# Progress on finding the thickness of a film with (111) faces that gives Mg2Sn (antifluorite) the wanted ionisation energy

At what thickness of a film with (111) faces does the ionisation energy of Mg2Sn (antifluorite) come to 3.53 eV, within 0.02 eV? To answer this, we ran calculations with PBE in VASP at a sequence of settings. The set of settings we were able to run comprises 3.9, 7.9, 11.8 and 15.7 Å and nothing else.

The search opened with a run at 15.7 Å, which gave 3.35 eV.

Since the first result was too low and had come from a setting at the edge of the range, every remaining candidate lay on a single side of it. The search moved to 7.9 Å, and this run gave 3.54 eV. Since this is within the tolerance, the search was complete.